The aim is to find the biaxial strain in the (001) plane at which the volume per atom of MnInPd2 (Heusler) reaches 16.320 Å³, within 0.008 Å³. This is determined by calculations with r2SCAN in the unnamed code. Runs are restricted to the settings 0, +1, +2 and +3 %.

The search begins at 0 %, where the result is 16.196 Å³.
At this stage the result was too low. It is known that stretching a crystal usually gives it more volume. Accordingly, the search moved to +1 %, where the calculated value was 16.244 Å³.
A straight line through the last two runs reaches the target at about +2.6 %. The nearest available setting, +3 %, gives 16.348 Å³.
The straight line through the two most recent points crosses the target at about +2.5 %. A run at +2 %, the nearest available setting, gives 16.319 Å³.
This satisfies the tolerance. In total the search comprised four runs.